## Finding the pressure at which GaB3As2N2 (Pmm2) reaches a target density

At which pressure does the density of GaB3As2N2 (Pmm2) come to 4.16 g/cm³, within 0.03 g/cm³? This is determined with rVV10 in the unnamed plane-wave code. Computations were restricted to 0, 2, 4 and 6 GPa.

A first run at 0 GPa gives 3.96 g/cm³.
The value so far is too low. Since pressure raises the density, the next setting is 2 GPa, which gives 4.17 g/cm³.
At 2 GPa, the result of 4.17 g/cm³ meets the target. The search took two runs.